The question here is which of 13 crystals of space group R3 has a Debye temperature of 770.22 K, within 20.00 K. The Debye temperature is calculated one candidate at a time with PET-OMat-S in UPET.

For each candidate, the mean nearest-neighbour distance is already known from previous calculations. The values are:

```
candidate	mean nearest-neighbour distance (Å)
Li2ZrWO6	1.97
Pt4BiSb7	2.72
LiNbTeO6	1.95
Si3Ge3N8	1.77
Ge7C5	1.86
Al9CoNi5	2.43
Ta3Co3RuGe	2.55
Sc2TiBiO6	2.05
Al4CuPt3	2.58
ScMn2BiO6	2.04
MnZnSn2O6	2.07
Al2Ga3InN6	1.94
Sc2Ga3InN6	2.01
```

Among crystals of space group R3, a larger mean nearest-neighbour distance has mostly gone together with a lower Debye temperature in earlier results. The search uses this as a guide.

Starting with Ta3Co3RuGe, we obtain a Debye temperature of 229.64 K. That is below the target, so we choose Si3Ge3N8, whose mean nearest-neighbour distance of 1.77 Å is smaller. It gives 773.76 K. Since this is within the tolerance of the target, no further crystals need to be examined.